For Ga2BiP (R3m), which strain along [0001] under uniaxial stress brings the mean nearest-neighbour distance to 2.466 Å? We accept a result within 0.001 Å. Calculations are done with SevenNet-l3i5, using SevenNet 0.13.0. Only -3, -2, -1 and 0 % can be used as settings.

The search begins at 0 %, where the value is 2.479 Å. So far the value is too high. Physics helps here: stretching a crystal usually moves its atoms apart. The next run therefore uses -2 % and gives 2.470 Å. Draw a straight line through the last two points. It hits the target near -2.9 %. The next run is at -3 % and gives 2.466 Å. That is close enough to 2.466 Å. We stop here.